Search over strain along [100] under uniaxial stress for a target uniaxial stress of MgSiN2 (Pna2_1)

Goal: the strain along [100] under uniaxial stress at which the uniaxial stress of MgSiN2 (Pna2_1) reaches 5.10 GPa, within 0.50 GPa. Calculations use PBE in VASP. Calculations can be done for -2, -1, +1 and +2 % and for no other settings.

At +1 %, the first calculation gives 2.44 GPa. The result is too low. From physics, more stretching needs more tensile stress. That points to +2 % as the next setting. +2 % gives 4.89 GPa. This lies within the tolerance. The search ends.